The task was to determine the biaxial strain in the (001) plane that brings the density of Pd8Mo (I4/mmm) to 11.33 g/cm³ within 0.01 g/cm³. I used MACE-MPA-0 in MACE 0.3.16 for this. As it stands, we can compute results at -1.5, -0.75, 0, +0.75 and +1.5 % and at no other settings.

At −0.75 %, the first calculation gave 11.44 g/cm³. With the result too high, I relied on the fact that stretching a crystal usually lowers its density. That points towards 0 %, which gave 11.38 g/cm³. The last two runs, joined by a straight line, suggest about +0.63 %. At +0.75 %, the nearest setting available, the result was 11.32 g/cm³. With this result the target is met within the tolerance, after three runs.

The following table summarises each run in turn, from first to last.

```
strain (%)  density (g/cm³)
−0.75                 11.44
0                     11.38
0.75                  11.32
```